The question was at which shear strain between [110] and [001] the band gap of MgO (rock salt) reached 6.96 eV, within 0.01 eV. I answered it with calculations using G0W0@PBE in ABINIT. The crystal structures had been relaxed with PBEsol before these calculations. Only the settings 0, +1.5, +3 and +4.5 % were available for runs, so I could not check anything in between.

The starting point was 0 %, and the run there gave 7.17 eV. The result from the first run, made at an end setting, was too high. Because no setting existed past that end, the search could only continue in one direction, and +3 % gave 7.04 eV.

Drawing a straight line through the last two results put the target at roughly +4.8 %, so I ran the closest available setting, +4.5 %. It gave 6.96 eV. Since that was close enough to 6.96 eV, no further runs were needed.